Matching a target Debye temperature across crystals that contain gallium

This page follows a search among 9 crystals that contain gallium for a Debye temperature of 302.30 K, within 5.00 K. Each candidate gets its own PET-MAD-S 1.6 calculation in UPET 0.3.1.

Previous calculations supply the volume per atom for all candidates. We list them here.

```
candidate       structure  volume per atom (Å³)
GaIn5Sb6             P3m1                33.982
GaInSb2              R-3m                25.779
Al2GaAuSb4             Cm                29.347
Ga7Sb3P4               Cm                23.586
Ga4SbAs3            P-43m                24.298
ScAlGa2In4N8           C2                13.622
KGaF4               I-4m2                15.697
Al2GaCd3Sb3Te3         Cm                32.059
GaIn2P3             I-4m2                23.796
```

For crystals that contain gallium, earlier results link a larger volume per atom to a lower Debye temperature in most cases, and we pick candidates accordingly. We start with GaIn2P3, which gives 329.14 K. This is too high, so we move to a crystal with a larger volume per atom: GaInSb2, with 25.779 Å³. It gives 205.52 K. A straight line through the last two results puts the target at a volume per atom of about 24.227 Å³. Of the crystals left, Ga4SbAs3 comes nearest, with 24.298 Å³. It gives 304.35 K. This is the crystal we look for, and no further candidates are needed.